Here the search runs over crystals, not settings: 8 crystals of the CdI2 type, each calculated in turn with PBE in Quantum ESPRESSO 7.5, until one has a maximum zone-centre phonon frequency without LO shift of 213.92 cm⁻¹ within 7.00 cm⁻¹.

The table below lists the mean nearest-neighbour distance of every candidate, taken from earlier calculations.

| candidate | mean nearest-neighbour distance (Å) |
|---|---|
| CaGe2 | 2.729 |
| Ag2F | 2.503 |
| Co2Rh | 2.511 |
| SrSi2 | 2.679 |
| BaSi2 | 2.736 |
| Li2F | 2.042 |
| NaGe2 | 2.725 |
| SrGe2 | 2.800 |

Earlier results for crystals of the CdI2 type show that those with a larger mean nearest-neighbour distance mostly have a lower maximum zone-centre phonon frequency without LO shift. We use this to guide the choice.

Starting with Ag2F, we get a maximum zone-centre phonon frequency without LO shift of 234.34 cm⁻¹. Since the value is too high, the next candidate has a larger mean nearest-neighbour distance: Co2Rh with 2.511 Å, giving 276.90 cm⁻¹. Against the rule of thumb, Co2Rh took us away from the target. The mean nearest-neighbour distance alone does not decide the result, so the search goes on. To come down, we choose NaGe2, whose mean nearest-neighbour distance is larger, at 2.725 Å. Its result is 241.44 cm⁻¹. This lies above the target. A crystal with a larger mean nearest-neighbour distance comes next, namely SrGe2 (2.800 Å), and the result is 209.84 cm⁻¹. That is close enough to the target of 213.92 cm⁻¹, so this crystal is the answer.